At which pressure does the change in volume per atom of Si4Ge2PbC3 (R3m) come to −2.194 %, within 0.300 %? Calculations with rev-vdW-DF2 in VASP answer this. Keep in mind that calculations are possible at 2, 4, 6 and 8 GPa only.

A first calculation at 4 GPa yields −4.407 %. At this point the result is too low, but one run cannot show the direction. A second run at 6 GPa yields −6.014 %. The last two runs, joined by a straight line, point to about 1.2 GPa. At 2 GPa, the nearest setting available, the result is −2.354 %. With this, the result is within the tolerance and we stop after three runs.